### ZrO2 (P4_2/nmc): finding the shear strain between [100] and [001] that gives a wanted static permittivity

The aim here is to find the shear strain between [100] and [001] at which ZrO2 (P4_2/nmc) has a static permittivity of 47.92, to within 0.30. The runs were done with r2SCAN+D3(BJ) in the unnamed code. Calculations are available only at the following settings: 0, +1.5, +3 and +4.5 %.

A first calculation at 0 % yields 48.82. The first run sat at one end of the available settings and its value came out too high. That leaves only the settings on one side, so the next run uses +3 %, which gives 45.36. Because the target lies between what 0 % and +3 % gave, we chose +1.5 %, which sits between the two, and got 47.77. That is close enough to the target of 47.92, and the search ends.